The transverse speed of sound is calculated with PET-MAD-S 1.6 in UPET for one candidate at a time, until one of 10 crystals of three elements gives 1.69 km/s within 0.10 km/s. Known values of the mean atomic mass for all candidates are as follows.

```
candidate  structure  mean atomic mass (u)
InBN2          P-4m2                  38.4
LaWB4           Cmmm                  61.0
Sc2BiF9         Cmmm                  39.2
B3SbP2          Imm2                  36.0
In2TeSe         R-3m                 109.1
ZrV3Rh12       Im-3m                  92.4
Ti2WSi6         C2/m                  49.8
Be2PbP2        P-3m1                  57.4
Sc3GaN4         R-3m                  32.6
ZrHfN2      P6_3/mmc                  74.4
```

The choice is guided by a trend seen in earlier results for crystals of three elements: as the mean atomic mass rises, the transverse speed of sound mostly falls.

LaWB4 is calculated first, giving 4.23 km/s. Too high. A higher mean atomic mass is chosen next, that of In2TeSe (109.1 u), which yields 1.67 km/s. The search among the crystals ends here, since this one fulfils the condition.